Determination of the shear strain between [001] and [110] that yields a prescribed band gap in KTaO3 (cubic perovskite)

The shear strain between [001] and [110] at which the band gap of KTaO3 (cubic perovskite) reaches 3.38 eV, within 0.01 eV, is sought here by calculations with HSE06 in VASP. The crystal structures had previously been relaxed with r2SCAN. The settings considered here are restricted to 0, +1.8, +3.6 and +5.4 %.

Starting at +1.8 %, the calculation gives 3.47 eV.

Since the value is too high and the direction of change is not yet known, a second calculation is carried out at +5.4 %, yielding 3.38 eV. The target is thus reached within the tolerance, and the search was completed after two runs.